The task is to find the share of Te replaced by S at which KLiTe (P4/nmm) has a volume per atom of 25.13 Å³, within 0.40 Å³. The runs use PBEsol in VASP. Runs can be made only at 0, 25, 50, 75 and 100 %. Settings in between cannot be run.

Start at 100 %. Result: 21.02 Å³.

The first run used a setting at one end of the range. Its result was too low. Only settings on one side remain. The next run uses 75 % and gives 23.18 Å³.

A straight line through the last two runs reaches the target at about 52 %. The nearest available setting is 50 %. It gives 25.38 Å³.

The target was 25.13 Å³. This result is within the tolerance, so the search ends.